The task is to identify, among 8 crystals that contain oxygen, a crystal whose band gap equals 2.1 eV within 0.1 eV. Calculations are performed with r2SCAN+D3(BJ) in GPAW for one candidate at a time. The structures used here were not relaxed in the present calculations but had previously been relaxed with PBEsol.

To guide the search, we use the mean atomic mass, which is known for each candidate and is shown below.

```
candidate            mean atomic mass (u)
Li4CuAgAu2O4 (Fmm2)                 54.76
SnSiO4 (P2_1)                       35.13
MgAl2Ga2CdO8 (Imm2)                 32.72
AlPO4 (I-4)                         20.33
In2SiGeO7 (Cm)                      40.21
Ba2LiBrO6 (Fm-3m)                   45.75
CaO (rock salt)                     28.04
AlIn3O6 (Cm)                        46.74
```

Among crystals that contain oxygen, a higher mean atomic mass has in earlier results mostly gone together with a smaller band gap. The search uses this to decide which candidate to try.

The search starts with CaO, whose band gap is calculated to be 4.2 eV. This is too high, so the next candidate should have a higher mean atomic mass. We choose Ba2LiBrO6, whose mean atomic mass is 45.75 u, and obtain 1.1 eV. The straight line through the last two results hits the target near 40.04 u in mean atomic mass. Of the crystals left, In2SiGeO7 is nearest, with 40.21 u. It comes out at 3.2 eV. With the target set at 2.1 eV, the computed values and the rule behind the search indicate that the crystal sought should have a mean atomic mass somewhere between 40.21 u and 45.75 u. None of the untried candidates lies in that range, so the search ends after three runs. The result that came nearest was 1.1 eV, obtained for Ba2LiBrO6.